## Locating the strain along [0001] under uniaxial stress that yields a desired uniaxial stress for NiCu4 (R-3m)

Using LAMMPS with MEAM, we search for the strain along [0001] under uniaxial stress that brings the uniaxial stress of NiCu4 (R-3m) to 5.117 GPa within 0.500 GPa. Runs can be carried out only at -2.4, -1.2, +1.2 and +2.4 %, with no intermediate settings.

At −2.4 %, the initial calculation yields −5.534 GPa. −1.2 % is chosen next because the value is too low and more stretching needs more tensile stress. This run gives −2.750 GPa. The last two results, joined by a straight line, meet the target at roughly +2.2 %. At +2.4 %, the nearest setting, the calculation yields 5.285 GPa. The result is close enough to the target of 5.117 GPa, so no further runs are needed.